The thickness of a film with (110) faces is adjusted until the mean nearest-neighbour distance of AlNi (CsCl type) lies within 0.001 Å of 2.443 Å. Each run uses EAM as implemented in LAMMPS. The calculations are available only at the following settings: 6.1, 10.1, 14.2 and 18.2 Å.

Starting at 14.2 Å, the calculation returns 2.441 Å. Since the value is too low and one run gives no direction, the next run is at 18.2 Å. It yields 2.443 Å. This result lies within the tolerance, so the search ends here.